For ZrSi2 (Cmcm), a density of states near the Fermi level of 0.38 states/eV per atom is targeted, with a tolerance of 0.01 states/eV per atom. The thickness of a film with (001) faces is varied, and each setting is calculated with LDA in VASP. The structures were not relaxed at the level used here. They were relaxed beforehand with PBE. The available runs cover the settings 3.7, 5.5, 7.4 and 9.2 Å. No other setting can be run.

At 5.5 Å, the result is 0.53 states/eV per atom.

This value is too high. A single run does not show which way to go, so a second run is made at 7.4 Å. It gives 0.41 states/eV per atom.

The last step went the right way but not far enough. The next run is at 9.2 Å, further on. It gives 0.38 states/eV per atom.

The result meets the target of 0.38 states/eV per atom within the tolerance. No further run is needed, and the search ends after three runs.